## Adjustment of biaxial strain in the (001) plane to obtain a given density in Sr2Ti2Sb2OF2 (I4/mmm)

This section determines the biaxial strain in the (001) plane at which the density of Sr2Ti2Sb2OF2 (I4/mmm) reaches 5.299 g/cm³, within 0.005 g/cm³. The question is answered by calculations with r2SCAN in the unnamed code. For this purpose, computations are limited to the values 0, +0.75, +1.5 and +2.25 %.

The first run, at 0 %, gives 5.335 g/cm³.

It is known that stretching a crystal usually lowers its density. As the value at this stage is too high, the search proceeds to +0.75 %, which gives 5.299 g/cm³. This agrees with the target within the tolerance, so no further calculation is required.